Our aim is to find the biaxial strain in the (001) plane at which Al3GaIn2N6 (Cm) has a volume per atom of 12.34 Å³, within 0.02 Å³. To this end we carry out a series of PET-OMat-S calculations in UPET. We should keep in mind that runs are possible only at -1.5, -0.75, 0, +0.75 and +1.5 %.

Our first run is made at +0.75 % and returns 12.58 Å³.

To correct a value that is too high, we use the fact that stretching a crystal usually gives it more volume. It points to −0.75 % as the next setting, for which we find 12.34 Å³.

The result therefore lies close enough to the target of 12.34 Å³, and we stop after two runs.